Which of these 13 films that contain vanadium has a surface energy of 2.42 J/m², within 0.10 J/m²? I calculated the surface energy one candidate at a time with r2SCAN in the unnamed code. We already have the mean nearest-neighbour distance for all candidates from earlier calculations:

\begin{tabular}{lrrr}
\hline
candidate & crystal structure & film & mean nearest-neighbour distance (Å) \\
\hline
V3GeN(110) & Cmcm & 8.6 Å & 2.0309 \\
HfVO4(010) & Cmmm & 6.6 Å & 1.9048 \\
VRu(110) & CsCl type & 12.6 Å & 2.5232 \\
V6Mo(11-20) & R-3 & 5.6 Å & 2.4547 \\
VAl3(100) & I4/mmm & 3.8 Å & 2.6204 \\
CaVO3(100) & Pnma & 5.3 Å & 1.9077 \\
ZrV2CN2(11-20) & P3m1 & 6.1 Å & 1.9440 \\
LuVO4(110) & I4\_1/amd & 7.5 Å & 1.7930 \\
TiVSi4(010) & Amm2 & 3.5 Å & 2.4059 \\
VSbO4(100) & I-4m2 & 3.9 Å & 1.7941 \\
NbVC2(11-20) & P-6m2 & 4.4 Å & 1.9991 \\
V2C(11-20) & CdI2 type & 5.7 Å & 1.9600 \\
VNi2(100) & Immm & 3.7 Å & 2.3501 \\
\hline
\end{tabular}

Past results on films that contain vanadium point one way. A larger mean nearest-neighbour distance usually comes with a higher surface energy, and that helps decide what to try.

First candidate: V6Mo(11-20). Its surface energy comes out at 3.16 J/m². Too high. Going to a smaller mean nearest-neighbour distance, I picked VNi2(100) (2.3501 Å), which gives 2.84 J/m². That's too high, so next is a crystal with a smaller mean nearest-neighbour distance: V3GeN(110), at 2.0309 Å. It gives 2.36 J/m². This crystal fits the target of 2.42 J/m². The search ends here.